The aim is to find the biaxial strain in the (0001) plane that gives Hf2TiTe2Se4 (P3m1) a mean nearest-neighbour distance of 2.676 Å, within 0.001 Å. This is worked out with a series of calculations using PBE+D3(BJ) in GPAW. Results can be obtained for 0, +0.8, +1.6 and +2.4 % and nothing in between.

The first run, at 0 %, gives 2.670 Å.

The value so far is too low. Since stretching a crystal usually moves its atoms apart, the next setting to try is +0.8 %, which gives 2.676 Å.

This is close enough to the target of 2.676 Å, and the search stops.